### The bulk modulus of crystals with the cubic perovskite structure and the search for a set value

Among 11 crystals with the cubic perovskite structure, we look for a bulk modulus of 144.53 GPa. A deviation of up to 6.00 GPa is accepted. Candidates are calculated one by one with PBE, using GPAW.

From earlier calculations, the formation energy of each candidate is known:

```
candidate	formation energy (eV/atom)
CsPbI3	-1.1413
PbTiO3	-2.2538
CaHfO3	-3.1713
CsPbCl3	-1.5678
RbSnBr3	-1.2796
SnPbO3	-1.3315
BaIrO3	-1.4571
CsPbF3	-2.5030
RbHgBr3	-1.0619
BaZrO3	-3.2880
CsPbBr3	-1.3965
```

For crystals with the cubic perovskite structure, a higher formation energy mostly means a lower bulk modulus. We use this to choose the next candidate. First candidate: CsPbF3. Result: 38.96 GPa. Since the result is too low, we choose a crystal with a lower formation energy. This is BaZrO3, at -3.2880 eV/atom. Its result is 150.43 GPa. The result is within the tolerance of the target. We have found the crystal.